**Screening crystals that contain tungsten for a given transverse speed of sound**

The question was which of these 10 crystals that contain tungsten reaches a transverse speed of sound of 2.1 km/s, give or take 0.1 km/s. I worked through them one by one with PET-OMAD-S in UPET.

From earlier calculations, the mean nearest-neighbour distance of each candidate is already known:

| candidate | structure | mean nearest-neighbour distance (Å) |
|---|---|---|
| V2W2B3C | Cm | 2.03 |
| AgW4 | I4/m | 2.72 |
| Ag3Ir3W4Mo2 | Pm | 2.70 |
| HfWO4 | P-1 | 2.04 |
| WMoSi2C4 | P3m1 | 1.93 |
| TaW7 | Pm-3 | 2.60 |
| Ti2W3 | C2/m | 2.69 |
| W5Mo4 | P-3m1 | 2.72 |
| AlWMo2 | P4_2/mmc | 2.53 |
| Ti2Ta4WC7 | Cm | 2.16 |

The choice was guided by earlier results on crystals that contain tungsten: those with a larger mean nearest-neighbour distance mostly have a lower transverse speed of sound. The first crystal I calculated was TaW7, which gave 2.5 km/s. That was too high. I tried AgW4 next, with a mean nearest-neighbour distance of 2.72 Å, which is larger, and found 2.1 km/s. So this one fits, and I did not need to look further.